## Finding the pressure that gives Ga3AsN2 (R3) the wanted density

I looked for the pressure at which Ga3AsN2 (R3) has a density of 5.767 g/cm³, within 0.010 g/cm³. The runs used SevenNet-l3i5 in SevenNet. The calculations can only be done at 0, 1.5, 3 and 4.5 GPa, so those are the values to pick from.

I began with a run at 4.5 GPa. It came out at 5.957 g/cm³.

The value is too high. From physics, pressure raises the density. So the next run uses 1.5 GPa. The result is 5.772 g/cm³.

This lies within the tolerance of the target. The search took two runs.